Using PET-MAD-S 1.6 in UPET, candidates from 13 crystals of three elements are calculated one after the other until one has a maximum zone-centre phonon frequency without LO shift within 30.0 cm⁻¹ of 143.6 cm⁻¹.

Candidates and their known mean atomic mass:

```
candidate  structure  mean atomic mass (u)
K2MgI4        I4/mmm                 87.16
Si10Ge5C          P1                 41.00
Ge5SnN8          I-4                 42.42
TaNb6N7         R-3m                 59.75
Ir3WO8          C2/m                 74.04
CuPdSn8         C222                111.96
Si10Ge5Pb         P1                 53.20
CdSnS2           R3m                 73.81
LiGaSe2        I-42d                 58.65
K4ZnAs2         R-3m                 53.09
B8PN7             Cm                 13.47
MgHgSe2         P3m1                 95.71
Sc2InN3        P-3m1                 41.13
```

For crystals of three elements, past results show a higher mean atomic mass usually together with a lower maximum zone-centre phonon frequency without LO shift. Candidates are picked accordingly. First candidate: CdSnS2, with a maximum zone-centre phonon frequency without LO shift of 276.7 cm⁻¹. With the value too high, K2MgI4 comes next for its higher mean atomic mass of 87.16 u, and it gives 184.7 cm⁻¹. A linear estimate from the last two results places the target near a mean atomic mass of 93.12 u. The closest remaining candidate is MgHgSe2 (95.71 u), which gives 271.7 cm⁻¹. Moving on, since the result for MgHgSe2 went away from the target and does not fit the tendency. The mean atomic mass does not settle everything. With the value too high, CuPdSn8 comes next for its higher mean atomic mass of 111.96 u, and it gives 149.8 cm⁻¹. This is the crystal we were looking for, so the search stops here.